# Target effective hole mass: a search among crystals that contain sodium

This workflow searches 10 crystals that contain sodium for an effective hole mass of 3.9 mₑ, accepting results within 0.2 mₑ. Each candidate is calculated in turn with mBJ in VASP. All structures were first relaxed with PBEsol and then used unchanged in the calculations.

Earlier calculations give the following values of minimum direct gap for the candidates.

\begin{tabular}{lrr}
\hline
candidate & structure & minimum direct gap (eV) \\
\hline
Na2WSnO6 & R-3 & 3.917 \\
NaTi2BiO6 & P4mm & 3.539 \\
NaLiNb2O6 & R3 & 3.904 \\
Na2Zn2SeC & P4mm & 1.755 \\
NaLiBi2Se4 & P4mm & 0.520 \\
NaSbTeSe & P3m1 & 0.593 \\
Na3Ca2Cl7 & I4/mmm & 6.521 \\
Na2CuAuO4 & Amm2 & 2.054 \\
NaReO4 & I4\_1/amd & 4.924 \\
NaBiTeSe & P3m1 & 1.131 \\
\hline
\end{tabular}

The search draws on a trend seen in earlier results for crystals that contain sodium, where a larger minimum direct gap mostly comes with a larger effective hole mass. We begin with NaTi2BiO6, which gives 0.6 mₑ. The last result is short of the target, so the search moves to Na3Ca2Cl7, which has a larger minimum direct gap (6.521 eV). It returns 6.9 mₑ. Linear estimate for the minimum direct gap at the target: about 5.101 eV. Nearest remaining candidate: NaReO4, at 4.924 eV, giving 4.0 mₑ. This crystal meets the target of 3.9 mₑ, which concludes the search after three runs.